Among 8 crystals with the rock-salt structure, we look for a minimum direct gap of 2.409 eV, within 0.200 eV, by computing one candidate at a time with PBE in Elk. Before computing these values, we optimize the structures with PBEsol.

The following table gives the known mean atomic mass of each candidate.

```
candidate  mean atomic mass (u)
NaF                       20.99
RbF                       52.23
ZnO                       40.69
CsF                       75.95
KF                        29.05
CaTe                      83.84
LiF                       12.97
GeTe                     100.11
```

The choice of candidates follows a trend seen in earlier results for crystals with the rock-salt structure. In these, a higher mean atomic mass usually comes with a smaller minimum direct gap. The first candidate is RbF, whose minimum direct gap comes out at 5.891 eV. The value exceeds the target. We therefore choose CaTe, whose mean atomic mass is higher at 83.84 u, and obtain 2.566 eV. The crystal thus meets the target of 2.409 eV, and no further candidate is needed.